Selection of a crystal with a given density from crystals of the CsCl type

Among 14 crystals of the CsCl type, one with a density of 1.7 g/cm³ ± 0.4 g/cm³ is to be found. PBE calculations in VASP are made for one candidate at a time. Known values of mean atomic mass for all candidates are given in the following table.

| candidate | mean atomic mass (u) |
|---|---|
| CaC | 26.04 |
| NaAl | 24.99 |
| CuPd | 84.98 |
| CaNb | 66.49 |
| CsV | 91.93 |
| ScBi | 126.97 |
| SrTi | 67.74 |
| CuAu | 130.26 |
| RhSb | 112.34 |
| NaZr | 57.11 |
| CsCr | 92.45 |
| KMo | 67.52 |
| KCd | 75.75 |
| TbW | 171.38 |

For crystals of the CsCl type, earlier results indicate that the density is mostly higher when the mean atomic mass is higher. This trend was applied when selecting candidates.

For KCd, the first candidate, a density of 3.1 g/cm³ is calculated. With the result above the target, CaNb is calculated next, as its mean atomic mass of 66.49 u is lower. This yields 4.5 g/cm³. Against the rule of thumb, CaNb led further from the target, which shows that more than the mean atomic mass matters. The search is continued nonetheless. With the result above the target, NaAl is calculated next, as its mean atomic mass of 24.99 u is lower. This yields 1.8 g/cm³. With 1.8 g/cm³, NaAl lies within the tolerance, and the search ends after three runs.